To find a band gap of 9.3 eV within 0.3 eV among 10 crystals with the rock-salt structure, we calculated the candidates one at a time with GLLB-SC in GPAW 26.7.0. The crystal structures were relaxed with PBE before these calculations.

The mean atomic mass is already known for every candidate and is listed below.

| candidate | mean atomic mass (u) |
|---|---|
| NaCl | 29.2 |
| MgO | 20.2 |
| LiF | 13.0 |
| TlCl | 119.9 |
| SrTe | 107.6 |
| LiCl | 21.2 |
| AgI | 117.4 |
| BaS | 84.7 |
| LiI | 66.9 |
| LiBr | 43.4 |

Earlier results for crystals with the rock-salt structure show that those with a higher mean atomic mass mostly have a smaller band gap. This helps decide which candidate to try next. We start with AgI, which gives 1.3 eV. Since that is too low, we pick NaCl, whose mean atomic mass is lower at 29.2 u. Its result is 9.4 eV. That matches the target of 9.3 eV, so the search ends here.